This memo describes a search among 11 crystals of two elements for one with a density of 5.263 g/cm³, within 0.200 g/cm³. Candidates are calculated one by one with SCAN+rVV10 in VASP. The mean atomic masses of the candidates are known beforehand and are tabulated below.

| candidate | structure | mean atomic mass (u) |
|---|---|---|
| Al2Ir | antifluorite | 82.06 |
| BaO | P6_3/mmc | 76.66 |
| MnO | wurtzite | 35.47 |
| Al2Ru | antifluorite | 51.68 |
| MoAs | WC type | 85.44 |
| PtSe2 | CdI2 type | 117.67 |
| MoB | I4_1/amd | 53.38 |
| Ag3Sn | Pmmn | 110.58 |
| HgS | wurtzite | 116.33 |
| FeS | rock salt | 43.95 |
| LiO | P4_2/mmc | 11.47 |

Earlier results for crystals of two elements show that those with a higher mean atomic mass mostly have a higher density. This guides the choice of the next candidate.

1. A first calculation, for MoB, gives 8.664 g/cm³.
2. The result lies above the target, so LiO is taken next because of its lower mean atomic mass of 11.47 u. It gives 1.866 g/cm³.
3. Using a linear estimate from the last two results, the target corresponds to a mean atomic mass of about 32.41 u. MnO is closest with 35.47 u, and its calculation yields 4.387 g/cm³.
4. A straight line through the last two results puts the target at a mean atomic mass of about 43.81 u. Of the remaining candidates, FeS comes nearest (43.95 u), and it gives 4.770 g/cm³.
5. A linear estimate from the last two results places the target near a mean atomic mass of 54.87 u. The closest remaining candidate is Al2Ru, at 51.68 u. Its result is 5.328 g/cm³.

This is the crystal in question, and no further candidates are examined.